# Tuning the maximum zone-centre phonon frequency without LO shift of Ru (hcp) by biaxial strain in the (10-10) plane

Goal: find the biaxial strain in the (10-10) plane that brings the maximum zone-centre phonon frequency without LO shift of Ru (hcp) to 281.58 cm⁻¹ within 2.00 cm⁻¹, using PBE calculations in VASP. Only the following settings can be run: -2.4, -1.6, -0.8 and 0 %.

At 0 % the result is 255.93 cm⁻¹.

I began at one end of the available settings. The value was too low, so the only settings left to try were on one side, and I continued with −1.6 %. It gave 280.58 cm⁻¹. That is close enough. The answer is −1.6 %, with 280.58 cm⁻¹, found in two runs.